## Selecting from crystals that contain selenium by minimum direct gap

Among 11 crystals that contain selenium, we look for one with a minimum direct gap of 2.125 eV, within 0.090 eV. Each candidate is calculated in turn, using LDA in Quantum ESPRESSO 7.5. Structural relaxation was carried out earlier with PBE and not repeated for these calculations. The table below gives the known mean atomic mass of each candidate.

```
candidate,mean atomic mass (u)
Zn2SeS (P3m1),60.4
TlBiTeSe (C2/m),155.0
Na8SeS3 (Pm-3m),29.9
Cd2SeS (R3m),84.0
K8SeS3 (Pm-3m),40.7
NaLiLa2Se4 (P4/mmm),78.0
Zn3Be3Se2S4 (Cm),42.4
Mg2Cd2Te3Se (R3m),91.9
Li8SeS3 (Pm-3m),19.2
Na4SeS (Amm2),33.8
PbSeO3 (P2_1/m),66.8
```

The choice is guided by what earlier results show for crystals that contain selenium, namely that a higher mean atomic mass mostly comes with a smaller minimum direct gap.

We calculate Mg2Cd2Te3Se first and obtain 0.484 eV.

Since this falls short, we choose a candidate with a lower mean atomic mass, namely Na4SeS (33.8 u). Its result is 1.131 eV.

Too low. The next candidate, Li8SeS3, has a lower mean atomic mass (19.2 u) and gives 2.882 eV.

A straight line through the last two results puts the target at a mean atomic mass of about 25.5 u. Of the candidates left, Na8SeS3 comes nearest (29.9 u), and it gives 2.068 eV.

The search is therefore over: this crystal meets the requirement.